The aim is to find, among 14 crystals of space group R3m that contain carbon, one with a bulk modulus of 108.2 GPa, within 6.0 GPa. Candidates are calculated one by one with PET-MAD-S 1.6 in UPET. For each candidate, the formation energy from earlier calculations is as follows:

```
candidate	formation energy (eV/atom)
TiWCN	-0.77
HfNbSiC	-0.67
MoSiC2	0.19
TiMoCN	-0.89
GeSn5C4	0.72
ZrGeSn3C3	0.56
HfMoSiC	-0.47
Y2Hf3PC4	-0.92
HfNb4C2N3	-1.13
Ge9C	0.27
NbAuGeC	0.21
SiSnC3	0.73
HfVCN	-1.22
HfTi3As3C	-0.91
```

Among crystals of space group R3m that contain carbon, earlier results link a higher formation energy to a lower bulk modulus in most cases. The search uses this. The first run, on Y2Hf3PC4, yields 145.9 GPa. This is too high, so the next candidate has a higher formation energy: HfMoSiC, at -0.47 eV/atom. It gives 193.6 GPa. Against the rule of thumb, HfMoSiC lands further from the target. The formation energy alone does not decide the outcome, and the search continues. A higher formation energy should lower the result, so ZrGeSn3C3 (0.56 eV/atom) follows and gives 106.5 GPa. That matches the target of 108.2 GPa, so this is the crystal sought. The search ends after three runs.